For Zr2Hf2Te3Se5 (Pm), the biaxial strain in the (100) plane is varied until the volume per atom lies within 0.1 Å³ of 26.5 Å³. The volume per atom at each setting is calculated with PBE+D3(BJ) in VASP 6.6.1. Runs are available only at -1.2, 0, +1.2 and +2.4 %.

At +2.4 %, the starting point, the result is 27.0 Å³.

The last result is too high. Given that stretching a crystal usually gives it more volume, the search continues with 0 %. The result there is 26.0 Å³.

The last two results, joined by a straight line, point to about +1.2 %. We run the nearest available setting, +1.2 %, and obtain 26.5 Å³.

The search is complete after three runs, since this value is within the tolerance.